# Matching a target band gap within crystals that contain selenium

Among 12 crystals that contain selenium, one with a band gap of 0.40 eV is sought. The tolerance is 0.05 eV. Calculations use LDA (VWN) in FLEUR and cover one candidate per run. Structures were not relaxed in this step. They had been relaxed beforehand with PBEsol. The table lists the known mean atomic mass of each candidate.

| candidate | structure | mean atomic mass (u) |
|---|---|---|
| MgHg2SeS2 | P3m1 | 94.8 |
| Pb2TeSe | R-3m | 155.2 |
| Zn3Se2S | P3m1 | 64.4 |
| NaLiSe | P4/nmm | 36.3 |
| CdSn2TeSe2 | C2 | 105.9 |
| CsNaSe | P4/nmm | 78.3 |
| Mg3HgSe2S2 | Cmm2 | 61.9 |
| FeSe2 | Pnnm | 71.3 |
| Zn2TeSe | R3m | 84.3 |
| VCu3Se3S | R3m | 63.8 |
| HgSe | P3_121 | 139.8 |
| Hg6SeS5 | P3m1 | 120.2 |

For crystals that contain selenium, earlier results link the mean atomic mass to the band gap. A higher mean atomic mass mostly means a smaller band gap. Candidates are chosen accordingly.

The first candidate is HgSe. Its band gap comes out as 0.51 eV. The last result is too high. A crystal with a higher mean atomic mass is next. This is Pb2TeSe, with a mean atomic mass of 155.2 u. It gives 0.40 eV. The tolerance is met. This crystal is the result of the search.